## Screening crystals that contain rhodium for a target density of states near the Fermi level

Calculations with LDA in FLEUR MaX-R8.1 are run on 10 crystals that contain rhodium in turn. The aim is a density of states near the Fermi level of 1.161 states/eV per atom. The tolerance is 0.060 states/eV per atom. The calculations start from structures that had already been relaxed with r2SCAN.

Each candidate's mean atomic mass is available before the search starts. The values are as follows.

```json
[
  {"candidate": "Al4Co2RhRu", "structure": "I4/mmm", "mean atomic mass (u)": 53.72},
  {"candidate": "Rh2P", "structure": "antifluorite", "mean atomic mass (u)": 78.93},
  {"candidate": "Pt3Rh", "structure": "Cu3Au type", "mean atomic mass (u)": 172.04},
  {"candidate": "RhRu3", "structure": "Pmm2", "mean atomic mass (u)": 101.53},
  {"candidate": "Al3Rh2", "structure": "P-3m1", "mean atomic mass (u)": 57.35},
  {"candidate": "RhGe", "structure": "Pnma", "mean atomic mass (u)": 87.77},
  {"candidate": "Ni2Rh7", "structure": "P-31m", "mean atomic mass (u)": 93.08},
  {"candidate": "Al4Ni3Rh", "structure": "P4/mmm", "mean atomic mass (u)": 48.36},
  {"candidate": "RhIr", "structure": "R-3m", "mean atomic mass (u)": 147.56},
  {"candidate": "RhW", "structure": "P4/mmm", "mean atomic mass (u)": 143.38}
]
```

Earlier results for crystals that contain rhodium show that those with a higher mean atomic mass mostly have a higher density of states near the Fermi level. This guides the choice of candidates.

Rh2P is calculated first. It gives 0.317 states/eV per atom.

Since the value is too low, the next crystal needs a higher mean atomic mass. RhW has a mean atomic mass of 143.38 u. Its calculated value is 0.483 states/eV per atom.

The value is too low. Pt3Rh is calculated next, because its mean atomic mass of 172.04 u is higher. The result is 1.814 states/eV per atom.

A straight line through the last two results puts the target at a mean atomic mass of about 157.98 u. Among the remaining candidates, RhIr comes nearest, at 147.56 u. It gives 1.149 states/eV per atom.

Its result matches the target of 1.161 states/eV per atom within the tolerance. This crystal is the one sought.